For ZrCu2P2 (P-3m1), the question is which strain along [0001] under uniaxial stress yields a transverse strain of 0.3 %, within 0.1 %. The answer is sought through PBEsol calculations performed with VASP. The admissible settings are limited to -2.4, -1.2, +1.2 and +2.4 %.

A first calculation is made at −2.4 %, with the result 0.7 %.

At this stage the result is too high. It is known that a crystal that is stretched in one direction usually shrinks across it. The search therefore moves to −1.2 %, where the value is 0.3 %. This meets the target within the tolerance. The search concludes after two runs.